Determination of the pressure that yields a prescribed minimum direct gap in LiBr (rock salt)

A sequence of runs with PBE in CP2K is carried out to identify the pressure at which the minimum direct gap of LiBr (rock salt) equals 4.973 eV within 0.010 eV. The settings considered here are restricted to 0, 0.5, 1 and 1.5 GPa.

The search is begun at 0 GPa, where 4.811 eV is found.

The first calculation used the setting at one end of the range and gave a value below the target. The search was accordingly restricted to the remaining side, where 0.5 GPa yielded 4.890 eV.

A straight line through the last two runs reaches the target at about 1.03 GPa. The nearest available setting, 1 GPa, gives 4.967 eV.

The result is therefore sufficiently close to the target of 4.973 eV, and no further runs were needed.